# Which biaxial strain in the (010) plane puts the band gap of BN (Fmm2) where we want it

At what biaxial strain in the (010) plane does BN (Fmm2) reach a band gap of 3.376 eV, to within 0.009 eV? Calculations with optB88-vdW in SIESTA can settle this. You can't pick an arbitrary value here. Runs are possible only at -3.6, -2.4, -1.2 and 0 %.

The first run, at 0 %, gives 3.239 eV. Since the opening run sat at an extreme of the available settings and fell short, there is only one direction left to go. The next choice is therefore −1.2 %, which gives 3.291 eV.

From the last two results, a straight line hits the target at roughly −3.2 %. The nearest setting, −3.6 %, gives 3.418 eV. A linear estimate from the last two runs says about −2.8 %. So the next run is at −2.4 %, the nearest available, giving 3.377 eV. That meets the target within the tolerance, and the search ends here.